**On the formation energy of crystals of space group Pmm2 and the search for a target value**

To identify which of 10 crystals of space group Pmm2 has a formation energy of -1.80 eV/atom within 0.06 eV/atom, we compute the formation energy of individual candidates sequentially with PBEsol in VASP 6.6.1.

Previously calculated values of the mean nearest-neighbour distance are available for all candidates and are reported in the table that follows.

```
candidate      mean nearest-neighbour distance (Å)
Co8SiGe3                                      2.32
Al4NiRh2Ir                                    2.54
MnFe3CoNiPt2                                  2.53
Na2MgGeO4                                     2.02
CaCdAsI                                       2.74
Al5Sb3Te3                                     2.63
HfTiZn2Cd2Pd2                                 2.73
Cs3Rb3Au2Ge8                                  2.92
NaVSeO                                        2.13
Ti3V2MoN6                                     2.06
```

As earlier results for crystals of space group Pmm2 show, candidates whose mean nearest-neighbour distance is larger usually have a formation energy that is higher as well. The search is steered by this trend.

The search starts with Co8SiGe3, which gives -0.24 eV/atom. This result is too high, so a crystal with a smaller mean nearest-neighbour distance is chosen next: Na2MgGeO4, with a mean nearest-neighbour distance of 2.02 Å. It gives -1.90 eV/atom. From a straight line through the last two results, a mean nearest-neighbour distance of about 2.04 Å is expected to meet the target. The remaining candidate nearest to this is Ti3V2MoN6, at 2.06 Å, giving -1.43 eV/atom. The search thus closes without a result. Within the framework of the guiding rule, the results indicate that the wanted crystal should have a mean nearest-neighbour distance from 2.02 Å to 2.06 Å, a range that contains none of the untried candidates. The closest result, obtained for Na2MgGeO4, was -1.90 eV/atom.